At which biaxial strain in the (0001) plane does the mean nearest-neighbour distance of Hf4Se7S (P3m1) reach 2.6600 Å, to within 0.0010 Å? Calculations with rev-vdW-DF2 in VASP can answer that. Not every setting is open to calculation. Runs can be carried out at -1, 0, +1 and +2 % only.

To begin with, a calculation at 0 % yields 2.6522 Å. It is well established that stretching a crystal usually moves its atoms apart. Given that the current value is too low, +1 % is the natural next choice, and it yields 2.6599 Å. This lands close enough to the target of 2.6600 Å, and the search stops there.